Which of 13 crystals that contain indium has a shear modulus of 99.0 GPa, within 3.0 GPa? We calculate the shear modulus for one candidate at a time with SevenNet-0 in SevenNet 0.13.0. For each candidate the volume per atom is already known from previous calculations, as shown below.

| candidate | structure | volume per atom (Å³) |
|---|---|---|
| ScInN2 | C2/m | 12.3 |
| Sc3In2N5 | I4/mmm | 12.1 |
| Al3InO6 | Pc | 9.4 |
| AlIn5P6 | Cm | 25.4 |
| AlGaIn3P5 | R3m | 24.1 |
| InCuO2 | P6_3/mmc | 14.2 |
| ScAlInBiO6 | R3 | 13.6 |
| Ga5InSb6 | R3 | 31.1 |
| GaIn3P4 | P-43m | 25.0 |
| In2O3 | R-3 | 14.1 |
| In2Se2S | Cm | 30.4 |
| Sc2InBiN4 | P4/mmm | 13.3 |
| Mn6InSnC2 | P4/mmm | 12.0 |

For crystals that contain indium, earlier results link a larger volume per atom to a lower shear modulus in most cases. The choice of candidates follows this rule. For AlGaIn3P5, the first candidate, the calculation gives 27.9 GPa. The value is too low. Al3InO6, with a smaller volume per atom of 9.4 Å³, comes next and gives 98.3 GPa. This is the crystal the search was looking for.